Calculations with VASP at the PBE level were used to find the strain along [100] under uniaxial stress for which the transverse strain of NaYC2O6 (C2) lies within 0.040 % of -0.174 %. Only a fixed set of settings could be run, namely -1.6, -0.8, +0.8 and +1.6 %.

My first calculation was made at -0.8 % and gave 0.189 %. It is known that a crystal that is stretched in one direction usually shrinks across it. Because the current value was too high, this pointed to +0.8 % as the next setting, and the run there gave -0.189 %. This is within the tolerance, so the search ended there after two runs. Between the runs, the value of -0.174 % would be met exactly at roughly +0.737 %.